## Dependence of the density of TlBiS2 (R-3m) on the pressure and search for a target value

The question addressed here is which pressure yields a density of 8.0 g/cm³ for TlBiS2 (R-3m), within 0.1 g/cm³. It is answered by PBEsol calculations in SIESTA. Runs can be carried out at 0, 2, 4 and 6 GPa and at no other settings.

The initial run is performed at 6 GPa and gives 8.3 g/cm³. Because pressure raises the density, and the current value is too high, the search was moved to 2 GPa. There, 7.8 g/cm³ was obtained. Assuming a linear dependence between the last two points, the target would be reached at about 3.6 GPa. At 4 GPa, the nearest setting available, 8.0 g/cm³ is obtained. This result meets the target within the tolerance. The search was accordingly concluded, three runs having been made in all.